At which biaxial strain in the (0001) plane does the volume per atom of TiSiC2 (P3m1) equal 11.436 Å³, within 0.020 Å³? Calculations with LDA in SIESTA 5.4.2 settle it. Only -1, 0, +1 and +2 % can be used. Other settings are not available for runs.

The first run is at −1 %. It gives 11.277 Å³. The value so far is too low. It is known that stretching a crystal usually gives it more volume. The next setting is therefore +1 %. It gives 11.591 Å³.

The last two runs define a straight line. It meets the target near 0.0 %. The run is made at 0 %, the nearest setting, and gives 11.435 Å³. This is within the tolerance. The search ends.